# Screening crystals that contain tantalum for a target maximum zone-centre phonon frequency without LO shift

Objective: one of 14 crystals that contain tantalum with a maximum zone-centre phonon frequency without LO shift of 422 cm⁻¹, to within 30 cm⁻¹. Method: r2SCAN+D3(BJ)-ATM in the unnamed plane-wave code, one candidate per run.

Previously calculated volumes per atom for all candidates are as follows.

| candidate | volume per atom (Å³) |
|---|---|
| LuTaSi2O8 (I-4m2) | 10.750 |
| Sr2TaAlO6 (Fm-3m) | 11.732 |
| TaBiBr8 (P2/m) | 32.461 |
| CsTaO3 (cubic perovskite) | 13.818 |
| LiTaS3 (R3c) | 18.816 |
| YTaSi2O8 (I-4m2) | 10.954 |
| KTaO3 (cubic perovskite) | 12.644 |
| K2TaNbO6 (Fm-3m) | 12.670 |
| LiTaSe3 (R3c) | 21.701 |
| Ba2LaTaO6 (R-3) | 16.091 |
| TaNbN2 (P-6m2) | 10.566 |
| TaCu3S4 (P-43m) | 20.271 |
| LiTaO3 (R3c) | 10.426 |
| Ta2S5 (C2/c) | 21.230 |

Among crystals that contain tantalum, previous calculations indicate that those with a larger volume per atom mostly have a lower maximum zone-centre phonon frequency without LO shift, which is used to select the next candidate.

Initial candidate: TaNbN2, with 674 cm⁻¹. The next candidate, Ba2LaTaO6, has a larger volume per atom of 16.091 Å³, chosen because the last result was too high. Its result is 790 cm⁻¹. The result for Ba2LaTaO6 moved away from the target, contrary to the rule of thumb, indicating that volume per atom is not the only factor. Since the result is too high, the next candidate has a larger volume per atom. LiTaSe3, with 21.701 Å³, gives 310 cm⁻¹. The last two points, taken as linear, give a volume per atom of about 20.392 Å³ for the target. The nearest remaining candidate, TaCu3S4 with 20.271 Å³, gives 420 cm⁻¹. This is the crystal that was sought, and the search ends.